We determine the pressure at which Ta (bcc) has a mean nearest-neighbour distance of 2.8315 Å. The tolerance is 0.0010 Å. Calculations use SCAN as implemented in GPAW 26.7.0. Calculations are available only at 0, 1.5, 3 and 4.5 GPa.

At 0 GPa, the first calculation yields 2.8386 Å.

The result to date is too high. The next step follows from the fact that pressure usually brings the atoms closer together. Setting 3 GPa gives 2.8254 Å.

Fitting a straight line to the last two points gives roughly 1.6 GPa. The nearest setting we can use is 1.5 GPa. It returns 2.8319 Å.

This is within the tolerance, so no further run is needed.